Find the pressure that brings the shortest interatomic distance of V3Ge (Pm-3n) to 2.342 Å within 0.002 Å. Calculations use PBEsol in the unnamed plane-wave code. The runs are restricted to -2, -1, 0, 0.3, 0.7, 3, 5, 7.5 and 10 GPa, and no other settings are available.

A first calculation at 7.5 GPa yields 2.325 Å. The current result is too low. Given that pressure usually brings the atoms closer together, 0.3 GPa is the sensible next choice, and it yields 2.351 Å. A straight line through the two latest results meets the target near 2.79 GPa, so the next run is at 3 GPa: 2.341 Å. That lies within the tolerance, and the search is complete after three runs.